For Si3Ge3N8 (Cc), the pressure is sought at which the mean nearest-neighbour distance equals 1.7205 Å to within 0.0020 Å. The runs are done with MACE-MPA-0 in MACE. The available settings are limited to 0, 5, 10 and 20 GPa.

The first run, at 0 GPa, gives 1.7645 Å. It is known that pressure usually brings the atoms closer together. The value so far being too high, 5 GPa was chosen next and gave 1.7516 Å.

A linear estimate from the last two results puts the target near 17.1 GPa. The closest setting is 20 GPa, which gives 1.7211 Å. The value is close enough to the target, so no further run is needed. The search took three runs.